At which pressure the lattice parameter a of K2CdHgCl6 (P4/mmm) reaches 5.15 Å, within 0.01 Å, is determined below by a series of PBEsol calculations in VASP 6.6.1. The available runs are restricted to the settings 0, 1.5, 3 and 4.5 GPa.

The first run, at 0 GPa, gives 5.19 Å.

The last value was too high. Because pressure usually shortens the lattice parameters, the search continued at 3 GPa, where the value is 5.07 Å.

The last two results, joined by a straight line, reach the target at roughly 1.0 GPa. At 1.5 GPa, the nearest available setting, the result is 5.13 Å.

Neither 0 GPa nor 1.5 GPa, which are neighbours among the available settings, gives a result within the tolerance, although the target of 5.15 Å lies between them. The nearest is 1.5 GPa with 5.13 Å. Interpolating linearly, the target would be reached at about 1.0 GPa.